**Finding the strain along [0001] under uniaxial stress that gives MgZnO2 (R-3m) the volume per atom we want**

I searched for the strain along [0001] under uniaxial stress at which the volume per atom of MgZnO2 (R-3m) is 9.19 Å³, give or take 0.01 Å³, using rigid-ion Morse in LAMMPS 22 Jul 2025. For the setting itself, the options are limited to -3, -2, -1 and 0 %.

At 0 %, the first result was 9.29 Å³. With the current value too high, and given that stretching a crystal usually gives it more volume, the sensible next step was -2 %. It produced 9.19 Å³. With that, the target of 9.19 Å³ is met within the tolerance, and the search is done.